## Selection of a crystal with a specified ionisation energy from films that contain mercury

The search concerned 10 films that contain mercury. An ionisation energy of 6.099 eV, with a tolerance of 0.030 eV, was to be found, and the candidates were calculated one at a time at the r2SCAN level with the unnamed code. For each candidate, the band gap was determined in earlier calculations. These values are listed in the following table.

| candidate | crystal structure | film | band gap (eV) |
|---|---|---|---|
| Zn4HgTe2Se3(11-20) | R3m | 6.2 Å | 1.9 |
| HgTe(110) | zinc blende | 14.0 Å | 0.6 |
| Cd2Hg2Te3Se(11-20) | R3m | 6.9 Å | 1.3 |
| CdHg2Te2Se(11-20) | P3m1 | 4.6 Å | 1.8 |
| InHgPSe(11-20) | R3m | 12.6 Å | 1.0 |
| MgZnHgTe3(11-20) | P3m1 | 6.7 Å | 1.9 |
| MgZn2Hg2Te5(100) | I-4m2 | 8.9 Å | 1.3 |
| Zn3Hg2SeS4(11-20) | R3m | 7.9 Å | 1.7 |
| Zn3Hg2S5(11-20) | R3m | 3.9 Å | 2.3 |
| Mg2Cd2HgTeSe4(100) | C2 | 9.7 Å | 1.6 |

In earlier results for films that contain mercury, candidates with a larger band gap mostly showed a higher ionisation energy as well. The search is directed accordingly.

For Cd2Hg2Te3Se(11-20), calculated first, the result was 5.378 eV. A result below the target was obtained, so Zn3Hg2S5(11-20) was selected, having a larger band gap of 2.3 eV. The calculation gave 6.069 eV. This crystal meets the tolerance and is recorded as the result of the search, which required two runs.